**Tuning the minimum direct gap of Y2GeSb2Te7 (P3m1) by biaxial strain in the (0001) plane**

Using CP2K with LDA, we change the biaxial strain in the (0001) plane for Y2GeSb2Te7 (P3m1) until its minimum direct gap lies within 0.009 eV of 0.492 eV. No setting other than -3, -1.5, 0, +1.5 and +3 % can be run.

The first run, at 0 %, gives 0.547 eV.

That is too high, and one run does not show which way to go, so a second run follows at +3 %: 0.390 eV.

The linear estimate from the last two runs is about +1.1 %, so the next run is at +1.5 %, the closest available setting: 0.486 eV.

That meets the target 0.492 eV within the tolerance. Search complete after three runs.

All runs described above appear below in the order in which they were carried out.

\begin{tabular}{lr}
\hline
strain (\%) & minimum direct gap (eV) \\
\hline
0 & 0.547 \\
3 & 0.390 \\
1.5 & 0.486 \\
\hline
\end{tabular}